## Searching crystals that contain nitrogen for a given density

Problem: from 12 crystals that contain nitrogen, find a crystal with a density of 7.5 g/cm³ (tolerance 0.4 g/cm³). The density is computed with PBEsol in GPAW 26.7.0 for one candidate at a time.

Known mean atomic masses of the candidates:

\begin{tabular}{lr}
\hline
candidate & mean atomic mass (u) \\
\hline
GaN (wurtzite) & 42 \\
GaN (zinc blende) & 42 \\
Ta2CN (P4/mmm) & 97 \\
GaN (P6\_3mc) & 42 \\
ZrTiN2 (P4/mmm) & 42 \\
Ta2N (CdI2 type) & 125 \\
HfN (zinc blende) & 96 \\
ZrN (rock salt) & 53 \\
GaInN2 (P3m1) & 53 \\
TaN (rock salt) & 97 \\
BN (wurtzite) & 12 \\
CrN (zinc blende) & 33 \\
\hline
\end{tabular}

Among crystals that contain nitrogen, earlier results show a common trend: the higher the mean atomic mass, the higher the density, in most cases. This trend directs the search.

The first candidate is TaN. Its density comes out as 15.5 g/cm³.

This is too high, so a crystal with a lower mean atomic mass is taken next: CrN, with 33 u. It gives 5.3 g/cm³.

Since the value falls short of the target, we turn to a crystal with a higher mean atomic mass, ZrN (53 u). Its result is 7.5 g/cm³.

This crystal is the one sought, and the search ends.